Strain along [010] under uniaxial stress needed for a given density in Ta3SbO10 (Pm)

The density of Ta3SbO10 (Pm) is to be brought to 6.95 g/cm³, within 0.01 g/cm³, by varying the strain along [010] under uniaxial stress. Each run is a PET-OMat-S+D3(BJ) calculation in UPET 0.3.1. Only the settings 0, +0.75, +1.5 and +2.25 % are available for runs.

A first run at +2.25 % yields 6.86 g/cm³. The result so far is too low. As stretching a crystal usually lowers its density, the search moves to +1.5 %, which yields 6.90 g/cm³. By a straight line through the last two points, the target lies at about +0.56 %. +0.75 % is nearest and gives 6.95 g/cm³. The result is close enough to 6.95 g/cm³, and the search is complete after three runs.